The task is to find the biaxial strain in the (0001) plane at which the minimum direct gap of GaIn2P3 (P3m1) reaches 0.35 eV, within 0.01 eV. Each run is a PBE calculation in VASP 6.6.1. The set of permitted settings is limited to -1, 0, +1 and +2 %.

The first run, at 0 %, gives 0.42 eV. The value is above the target, and the direction is not yet known. A second run is made at -1 %, giving 0.47 eV. From the last two runs, a linear estimate places the target at about +1.4 %. At +1 %, the nearest setting available, the result is 0.38 eV. The linear estimate from the last two runs is about +1.7 %. The run at +2 %, the closest available setting, gives 0.35 eV. The run at +2 %, with 0.35 eV, meets the target of 0.35 eV. In total the search needed four runs.